For 11 crystals of space group Pm-3n, the maximum zone-centre phonon frequency without LO shift is calculated with PBEsol in the unnamed code, candidate by candidate, until one reaches 218 cm⁻¹ within 5 cm⁻¹. Values of the volume per atom, known from earlier calculations, are available for every candidate:

| candidate | volume per atom (Å³) |
|---|---|
| V3Ir | 13.221 |
| V3Co | 12.089 |
| Co3As | 11.259 |
| V3Si | 12.566 |
| Cr3Ga | 11.657 |
| Ta3Ir | 16.719 |
| Nb3Ir | 16.709 |
| OsRe3 | 14.611 |
| Ta3Au | 17.335 |
| V3As | 12.748 |
| V3Ge | 13.017 |

Earlier results for crystals of space group Pm-3n show that those with a larger volume per atom mostly have a lower maximum zone-centre phonon frequency without LO shift. The search uses this to choose the next candidate. For V3Co, the first candidate, the result is 381 cm⁻¹. The result is too high, so the next candidate has a larger volume per atom: Ta3Au, with 17.335 Å³. It gives 207 cm⁻¹. The linear estimate from the last two results is a volume per atom of about 17.003 Å³. The closest remaining candidate is Ta3Ir, with 16.719 Å³. It gives 274 cm⁻¹. The search ends without a match. Based on the results so far and the rule that guided the search, the wanted crystal should have a volume per atom between 16.719 Å³ and 17.335 Å³, but none of the untried candidates falls in this range. The closest result came from Ta3Au, with 207 cm⁻¹.